TaWMoP3 (Cm): tuning the lattice parameter c through the share of P replaced by C

We seek the share of P replaced by C at which TaWMoP3 (Cm) has a lattice parameter c of 6.4535 Å. A deviation of 0.0050 Å is accepted. The lattice parameter c is calculated with PBEsol, using GPAW 26.7.0. The choice of setting is limited. A run can be made at 0, 5.56, 11.11 and 16.67 % only.

The search starts at 0 %, which gives 6.4756 Å. The value from the first run is too high. That run used the outermost setting, so nothing lies further in that direction. We therefore turn to 11.11 %, and obtain 6.4275 Å.

A linear estimate from the last two results points to about 5.1 %. We take the closest setting, 5.56 %, and obtain 6.4546 Å. The target of 6.4535 Å is thus met. The search required three runs.